### FePt (P4/mmm): the thickness of a film with (110) faces at which a target net spin moment per atom is reached

This page records a search for the thickness of a film with (110) faces that gives FePt (P4/mmm) a net spin moment per atom of 1.787 μB, within 0.005 μB. All runs were made with PBEsol in FLEUR. The runs are restricted to 3.8, 5.7, 7.6 and 9.5 Å.

A starting run at 7.6 Å yields 1.695 μB. The result is too low, and the direction cannot be told from a single run. At 5.7 Å, 1.737 μB is then found.

The search is continued in the same direction, to 3.8 Å. This gives 1.789 μB. This result is accepted, as it falls within the tolerance of the target. The search required three runs.